### Finding the wanted Young's modulus among crystals of three elements

We search 10 crystals of three elements for a Young's modulus of 243.47 GPa, with a tolerance of 9.00 GPa. Candidates are calculated one by one using LDA in SIESTA.

The table below lists the mean nearest-neighbour distance of each candidate from earlier calculations.

```
candidate         structure  mean nearest-neighbour distance (Å)
HfTaSi2              P4/mmm                                 2.57
GaAlP2                P-4m2                                 2.35
SrTiO3               I4/mcm                                 2.07
B2SbAs                P-4m2                                 2.14
Zn2BiBr                 R3m                                 2.64
ScSn3As4              Pm-3m                                 2.83
HfMoS4                P-6m2                                 2.45
Hg3SeS2                P3m1                                 2.54
SrGeO3     cubic perovskite                                 2.05
RbAlO2                Fd-3m                                 2.12
```

The search is guided by earlier results for crystals of three elements: where the mean nearest-neighbour distance is larger, the Young's modulus is mostly lower.

We start with HfTaSi2 and obtain a Young's modulus of 167.58 GPa. This is too low, so the next candidate has a smaller mean nearest-neighbour distance: HfMoS4, with 2.45 Å. It gives 75.70 GPa. With HfMoS4 the result got worse, contrary to the rule of thumb. This shows that the mean nearest-neighbour distance is only a rough guide. We continue. Since the value is below the target, the next choice is SrGeO3, whose mean nearest-neighbour distance is smaller at 2.05 Å. The result is 337.27 GPa. A straight line through the last two results puts the target at a mean nearest-neighbour distance of about 2.19 Å. Of those left, B2SbAs comes nearest (2.14 Å), and it gives 239.55 GPa. This is the crystal the search was looking for.